This search looks for the pressure that brings the mean nearest-neighbour distance of TiSn3Se6S2 (P3m1) to 2.619 Å, within 0.002 Å, using PBE+D3(BJ) in GPAW 26.7.0. The settings open to us are limited to 0, 1.5, 3 and 4.5 GPa.

Starting at 0 GPa: 2.636 Å. Pressure usually brings the atoms closer together. With the current value too high, that points to 3 GPa, which gives 2.616 Å. With the target between the values at 0 GPa and 3 GPa, the run at 1.5 GPa gives 2.625 Å. Neither 1.5 GPa nor 3 GPa is within the tolerance, although 2.619 Å falls between their results and no available setting lies between them. Best: 3 GPa, 2.616 Å. Interpolating linearly gives about 2.5 GPa.